Calculations with PBEsol, performed in VASP, are used to determine the strain along [001] under uniaxial stress at which AlF3 (ReO3 type) attains a minimum direct gap of 8.485 eV, to within 0.020 eV. The set of settings at which calculations were possible is limited to -1.5, 0, +1.5 and +3 %.

The starting point is +1.5 %, for which the calculation returns 8.222 eV. The result falls short of the target, but one run alone does not show which way to move. A second run at +3 % gives 7.996 eV. The last two results, joined by a straight line, indicate a setting of about -0.2 %. The next run uses the closest available value, 0 %, and gives 8.415 eV. The direction was correct but the step too small. A further run at -1.5 % yields 8.487 eV. With this result inside the tolerance, the search is complete after four runs.